This search covers 11 crystals of space group P-3m1 and looks for a transverse speed of sound of 3.016 km/s within 0.080 km/s, using PBEsol as implemented in VASP for one candidate after another.

For every candidate we already know the mean atomic mass. It is listed below.

```
candidate  mean atomic mass (u)
BaAg2S2                      83
CoAuSn2                     123
Zr3C2N                       52
Ce2ZrS6                      63
Y3AgIr2                     127
AlIn2N3                      50
ZrPb2O6                      67
NiPdSn2                     101
Cd3TeSe2                    104
KIrS2                        74
Y2O3                         45
```

For crystals of space group P-3m1, earlier results show a transverse speed of sound that is mostly lower where the mean atomic mass is higher. We let this guide which candidate to try.

1. We begin with KIrS2 and obtain 2.603 km/s.
2. That is too low, so next we take a crystal with a lower mean atomic mass: Ce2ZrS6, whose mean atomic mass is 63 u. It gives 2.259 km/s.
3. The result for Ce2ZrS6 moved away from the target, against the rule of thumb, so the mean atomic mass is not all that counts. We carry on with the search. Since we fell short, we look for a lower mean atomic mass. Y2O3, at 45 u, gives 3.014 km/s.

Y2O3 meets the target with 3.014 km/s, after three runs.